The target is a mean nearest-neighbour distance of 1.7927 Å for TiSiO4 (Cmmm), with a tolerance of 0.0010 Å. Runs with MACE-MPA-0 in MACE 0.3.16 are made at different values of the thickness of a film with (100) faces until it is met. Runs can be carried out at 6.2, 9.4, 12.5 and 15.6 Å, and at no other setting.

The first setting tried is 6.2 Å. It gives 1.7615 Å. The opening run, at an outermost setting, returned a value below the target. All remaining candidates lie on one side of it. The search continues with 9.4 Å, which gives 1.7898 Å.

The last change brought the value closer without reaching the target. A further step to 12.5 Å gives 1.7922 Å. This lies within the tolerance of the target, and the search ends.